A crystal with a band gap of 3.946 eV (tolerance 0.100 eV) is sought among 10 crystals of three elements. Each candidate is calculated in turn, using PBE+U in SIESTA. The calculations used structures previously relaxed with PBE. For every candidate the mean atomic mass is known beforehand. It is given below.

| candidate | mean atomic mass (u) |
|---|---|
| SrTiO3 (I4/mcm) | 36.70 |
| TiSiO4 (Fmmm) | 23.32 |
| MgCoO2 (Pmn2_1) | 28.81 |
| MnCO3 (R-3c) | 22.99 |
| MnIn2O4 (spinel) | 49.80 |
| ZrGeO3 (Amm2) | 42.37 |
| HfTiO4 (I-4m2) | 48.39 |
| LiCoF4 (P2_1/c) | 23.64 |
| TaCuO3 (R-3c) | 58.50 |
| Zr3TiSe8 (Amm2) | 79.44 |

Earlier results for crystals of three elements show that those with a higher mean atomic mass mostly have a smaller band gap. This trend, which holds for crystals of three elements, was used to guide the choice.

Starting with HfTiO4, a band gap of 2.658 eV is obtained. Since the result is too low, MgCoO2 follows, its mean atomic mass being lower at 28.81 u. It gives 1.115 eV. Contrary to expectation, MgCoO2 lies further from the target. So the mean atomic mass alone does not decide the outcome, and the search goes on. To raise the value, MnCO3 is calculated (mean atomic mass 22.99 u, lower): 3.979 eV. With this result the search ends, since this crystal is the one being looked for.